For MgO (wurtzite), the biaxial strain in the (11-20) plane is varied until the calculated mean nearest-neighbour distance equals 1.9930 Å within 0.0010 Å. All runs use rigid-ion Morse in LAMMPS. Calculations are available only at the settings 0, +1, +2 and +3 %.

The first run, at 0 %, gives 1.9858 Å. The value so far is too low. Since stretching a crystal usually moves its atoms apart, the next run used +1 %, which gave 1.9901 Å. The last two results, joined by a straight line, point to about +1.7 %. Since the nearest available setting is +2 %, the next run is made there. It gives 1.9951 Å. Between the neighbouring settings +1 % and +2 %, the result passes the target of 1.9930 Å, but neither setting gives a value within the tolerance. The closest result, 1.9951 Å, belongs to +2 %. A linear estimate between the two puts the target at about +1.6 %.

The complete sequence of runs is shown in the table that follows, from first to last.

| strain (%) | mean nearest-neighbour distance (Å) |
|---|---|
| 0 | 1.9858 |
| 1 | 1.9901 |
| 2 | 1.9951 |